Target for VPt4Ge (P-6m2): an in-plane stress of 4.4 GPa, within 0.8 GPa. I vary the biaxial strain in the (0001) plane and calculate each setting with MACE-MPA-0 in MACE. I can only run the calculations at -2.4, -1.2, +1.2 and +2.4 %.

The first setting I try is +2.4 %. Result: 7.4 GPa. The last result is too high, and more stretching needs more tensile stress. I therefore chose -1.2 % as the next setting. Result: -4.1 GPa. The linear estimate from the last two runs is about +1.5 %. Nearest setting available: +1.2 %. Result: 3.9 GPa. That is within the tolerance, so I stop here after three runs.